### The biaxial strain in the (001) plane at which AlGa5As6 (C222) reaches the wanted strain normal to the plane

For AlGa5As6 (C222), we want a strain normal to the plane of −0.9 % (within 0.2 %) and ask which biaxial strain in the (001) plane gives it. Calculations with PBE in GPAW 26.7.0 were used to find out. Our choice was restricted to the settings we could actually run, which were -2, -1, +1 and +2 %.

The run at −2 % comes out at 1.8 %.

So far the value is too high. We know that a crystal that is stretched in a plane usually gets thinner across it, so the next step was +1 %, which gave −0.9 %.

That lies within the tolerance of the target, so no more runs are needed.